The task is to find a crystal with a band gap of 1.95 eV, within 0.07 eV, among 9 films that contain zinc. Each candidate is calculated separately with PBEsol in GPAW. The table below lists the mean nearest-neighbour distance of each candidate, as known from earlier calculations.

```
candidate        crystal structure                     film  mean nearest-neighbour distance (Å)
Zn2GeSn2O8(100)               C2/m                    5.2 Å                                1.928
CdZnS2(11-20)                 P3m1                    7.9 Å                                2.326
HfTiZn(001)                      –  11 Å, Hf at the surface                                2.772
KLiZnS2(100)                 I-4m2                    5.9 Å                                2.442
Zn5Te4Se(010)                   Cm                    6.4 Å                                2.511
Zn2CdS3(110)                Cmc2_1                   17.5 Å                                2.330
Zn2TeS(10-10)                    –    7 Å, S at the surface                                2.359
NaZnP(100)                  P4/nmm                    6.0 Å                                2.560
Zn5HgTe6(010)                   Cm                   19.5 Å                                2.619
```

Among films that contain zinc, a larger mean nearest-neighbour distance has in earlier results mostly gone together with a smaller band gap. The search draws on this tendency.

We begin with CdZnS2(11-20), which gives 2.14 eV. This is too high, so a crystal with a larger mean nearest-neighbour distance comes next. It is Zn2TeS(10-10), with a mean nearest-neighbour distance of 2.359 Å, and it gives 1.80 eV. The result falls short of the target. We therefore turn to Zn2CdS3(110), whose mean nearest-neighbour distance of 2.330 Å is smaller. Its value is 1.96 eV. The result falls within the tolerance around the target. This crystal is therefore the one looked for, found after three runs.